# Band gap of Al4Ga3InN8 (Cm) as a function of strain along [001] under uniaxial stress

To locate the strain along [001] under uniaxial stress that brings the band gap of Al4Ga3InN8 (Cm) to 2.155 eV (tolerance 0.004 eV), we carried out a series of PBEsol calculations with SIESTA. All structures used here were relaxed beforehand with r2SCAN. Calculations are available only at the following settings: 0, +0.5, +1 and +1.5 %.

The first setting, 0 %, gives a value of 2.210 eV.

Since the initial calculation was performed at the extreme setting and already exceeded the target, the search could continue in one direction only. The setting +1 % was examined next and yielded 2.153 eV. With the target of 2.155 eV reproduced within the tolerance, the search is complete.